Among 15 crystals that contain sodium, we seek one with an elastic constant C13 of 85.3 GPa to within 3.0 GPa, calculating the elastic constant C13 with MACE-MPA-0+D3(BJ) in MACE for one candidate at a time.

The table below gives the formation energy of each candidate, taken from previous calculations.

| candidate | structure | formation energy (eV/atom) |
|---|---|---|
| Ba6Na2TaBiO12 | R-3 | -2.6237 |
| Na3AgO2 | R-3m | -0.9538 |
| Na2TaNbO6 | R-3 | -2.7385 |
| NaAgCO3 | P6_3/mmc | -1.3836 |
| NaLiTaNbSe6 | R3 | -0.7314 |
| NaTaSO2 | P4/mmm | -2.1919 |
| NaLiTe | P4/nmm | -1.0382 |
| Na2NbNO6 | R32 | -1.4971 |
| NaLiTa2O6 | R3 | -2.8721 |
| BaNa2MgN2O8 | P-3 | -1.4196 |
| NaNbO3 | P4/mbm | -2.6066 |
| NaLaTi2O6 | P4/mmm | -3.2641 |
| NaSbO3 | P4/mbm | -1.8046 |
| Na2InAgO2 | I4mm | -0.9413 |
| CsNaSeO4 | P-3m1 | -1.5169 |

Previous results for crystals that contain sodium reveal an inverse correlation: those with a higher formation energy mostly exhibit a lower elastic constant C13. This informs the order of evaluation. The search starts with NaLiTe, yielding 14.2 GPa. Since the result lies below the target, the next candidate should have a lower formation energy. The choice is Na2TaNbO6 (-2.7385 eV/atom), giving 87.2 GPa. Agreement with 85.3 GPa is achieved within the tolerance, identifying this crystal as the one sought.